At which shear strain between [001] and [110] does the band gap of MgS (rock salt) reach 2.677 eV, within 0.010 eV? Calculations with PBE in the unnamed code are used to find out. No setting other than 0, +1.8, +3.6 and +5.4 % is available for a run.

Starting at 0 %, the calculation returns 2.757 eV. A value too high at the extreme setting leaves settings on one side only. Of these, +1.8 % comes next. Its result is 2.671 eV.

This meets the tolerance. The search is complete. Interpolation between the runs gives about +1.67 % for a value of exactly 2.677 eV.